**Biaxial strain in the (10-10) plane needed to reach a target in-plane stress in AlAgS2 (P3m1)**

Using SCAN+rVV10 in VASP, we determine at which biaxial strain in the (10-10) plane the in-plane stress of AlAgS2 (P3m1) comes to 0.598 GPa, within 0.200 GPa. The data set covers the settings -1, -0.5, +0.5 and +1 % and no others.

The first run, at -0.5 %, gives -0.982 GPa. Because more stretching needs more tensile stress, a result that is too low tells us which side to search on. The next run uses +0.5 % and gives 0.693 GPa. This meets the target within the tolerance, and the search stops after two runs. Exactly 0.598 GPa would lie at about +0.443 %, according to an interpolation between the runs.